### The biaxial strain in its plane at which CdF2 (single layer) reaches a target band gap

The aim is to find the biaxial strain in its plane at which the band gap of CdF2 (single layer) reaches 3.873 eV, to within 0.005 eV. This is determined from calculations with PBE in Quantum ESPRESSO 7.5. Runs can be carried out at 0, +1, +2 and +3 %, and nowhere in between.

The first run, at 0 %, gives 3.889 eV. With the first result too high at an end of the range, only one side of the settings was left to try. Setting +2 % came next and yielded 3.816 eV. The results at 0 % and +2 % bracket the target. A run at +1 %, which lies between them, gives 3.862 eV. The search ends without a match. Settings 0 % and +1 % are neighbours whose results bracket 3.873 eV, yet both fall outside the tolerance. Of the two, +1 % comes closest at 3.862 eV. Linear interpolation puts the target at roughly +0.6 %.